Adjusting thickness of a film with (001) faces to reach a set density of states near the Fermi level for VW2Si6 (Immm)

The aim is to find the thickness of a film with (001) faces at which the density of states near the Fermi level of VW2Si6 (Immm) comes to 0.936 states/eV per atom, within 0.020 states/eV per atom, using PBEsol calculations in Quantum ESPRESSO. The accessible settings are limited to 4.8, 9.5, 14.3 and 19 Å, and no intermediate values can be run.

At 19 Å, the first run gives 0.444 states/eV per atom. Because the opening run used the extreme setting and fell short of the target, the remaining options all lie on one side of it. Next in line is 14.3 Å, with a result of 0.482 states/eV per atom. This moved toward the target without reaching it, so 9.5 Å is tried next and gives 0.534 states/eV per atom. The last step went the right way but not far enough, so the next run is at 4.8 Å, further on. It gives 0.931 states/eV per atom. Here the result falls within the tolerance, which concludes the search.